### Finding the strain along [001] under uniaxial stress at which Si6SnC (P-42m) reaches a target mean nearest-neighbour distance

At which strain along [001] under uniaxial stress does the mean nearest-neighbour distance of Si6SnC (P-42m) come to 2.149 Å, within 0.001 Å? This was determined from LDA calculations in SIESTA. Only the settings 0, +0.75, +1.5 and +2.25 % are accessible in the present set of runs.

The first run, at +2.25 %, gives 2.156 Å. At this stage the result was too high. It is known that stretching a crystal usually moves its atoms apart, so +1.5 % was chosen next, giving 2.154 Å. A straight line through the last two runs reaches the target at about −0.37 %. The nearest available setting, 0 %, gives 2.148 Å. Since this result is within the tolerance, no further runs were needed. In total, the search took three runs.